At which strain along [001] under uniaxial stress does the volume per atom of SiGeSn (Pmm2) reach 25.941 Å³, within 0.009 Å³? GFN1-xTB calculations in tblite answer this. The set of possible settings consists of -1.5, -0.75, 0, +0.75 and +1.5 % and nothing in between.

At +0.75 %, the first calculation yields 26.032 Å³.

The current result is too high. We use the fact that stretching a crystal usually gives it more volume and choose -0.75 % as the next setting. This run gives 25.940 Å³. That is close enough to the target 25.941 Å³, and the search ends. It takes two runs in total.